The lattice parameter a of TaNb2CN2 (C2/m) depends on the pressure. Which pressure gives 16.352 Å, within 0.010 Å? PBE calculations in VASP are used to find out. Runs are available only at 0, 4, 8 and 12 GPa.

The search starts at 0 GPa. The result is 16.418 Å. So far the value is too high. The search moves to 4 GPa because pressure usually shortens the lattice parameters. Result: 16.345 Å. This meets the target of 16.352 Å. No further runs. By interpolation between runs, the setting for exactly 16.352 Å is about 3.62 GPa.